We determine the pressure at which the lattice thermal conductivity at 300 K of MgSe (wurtzite) reaches 12.20 W/(m K), within 0.60 W/(m K), using PET-OMat-S calculations in UPET 0.3.1. Calculations are available only at 0, 1.5, 3, 4.5 and 6 GPa.

The calculation at 0 GPa, the starting point, gives 18.56 W/(m K).
Because the first run, at the end of the range, produced a value above the target, the search continued on the only side left. The run at 1.5 GPa gave 16.51 W/(m K).
A straight line through the two most recent points meets the target near 4.7 GPa. The run at 4.5 GPa, the nearest possible setting, yields 10.62 W/(m K).
The linear estimate from the last two runs places the target near 3.7 GPa. We run at 3 GPa, the closest available setting, and obtain 13.57 W/(m K).
Between 3 GPa and 4.5 GPa, two adjacent settings, the result passes through 12.20 W/(m K) without either run falling within the tolerance. The search thus ends without a match. The nearest result, 13.57 W/(m K), belongs to 3 GPa, and interpolation places the target at about 3.7 GPa.